## Finding the biaxial strain in the (001) plane at which Ge3SnPb2 (I-4m2) attains a chosen density

This section concerns the biaxial strain in the (001) plane needed for the density of Ge3SnPb2 (I-4m2) to reach 6.372 g/cm³, within a tolerance of 0.009 g/cm³. I ran PBE calculations in VASP 6.6.1 at successive settings. Calculations can be carried out only at the following settings: -0.75, 0, +0.75 and +1.5 %.

I began at -0.75 % and obtained 6.484 g/cm³. It is known that stretching a crystal usually lowers its density. As my value so far was too high, I moved to +0.75 %, where the calculation gave 6.393 g/cm³. Since the change was in the right direction but too small, I pushed further, to +1.5 %, and found 6.348 g/cm³. No available setting reached the target. The neighbouring settings +0.75 % and +1.5 % gave results on either side of 6.372 g/cm³, but neither fell within the tolerance. The closer of the two was +0.75 %, with 6.393 g/cm³, and a linear interpolation between them places the target at about +1.10 %.

All runs described above are collected below in the order in which they were made.

| strain (%) | density (g/cm³) |
|---|---|
| -0.75 | 6.484 |
| 0.75 | 6.393 |
| 1.5 | 6.348 |